For Zr3HfO8 (P-4m2), the question is which strain along [110] under uniaxial stress brings the band gap to 3.92 eV within 0.01 eV. Calculations with PBEsol in CP2K were used to find out. Prior to the calculations reported here, each structure was relaxed with r2SCAN. Only a fixed set of settings was available for the calculations, namely 0, +0.8, +1.6 and +2.4 %, so the answer has to be one of these.

The search began with a run at 0 %, giving 4.14 eV. The first run used the setting at one end of the available range, and the value it gave was too high. This meant that only the settings on one side of it were left to try, so the next run used +0.8 %, which gave 4.07 eV. The last two runs, joined by a straight line, point to about +2.51 %. At +2.4 %, the closest setting to that, the value is 3.91 eV. This is close enough to 3.92 eV to meet the tolerance, and so the search ended.